This section looks for the biaxial strain in the (11-20) plane that gives GaInN2 (P3m1) an in-plane stress of −3.58 GPa, within 0.80 GPa. All runs use PBE in VASP. Calculations are available only at -3, -1.5, +1.5 and +3 %.

The search starts at +3 %. The result is 7.78 GPa. A result that is too high calls for a change of setting. The change is chosen because more stretching needs more tensile stress. −1.5 % is taken next. It yields −4.09 GPa. This is within the tolerance. The search ends here.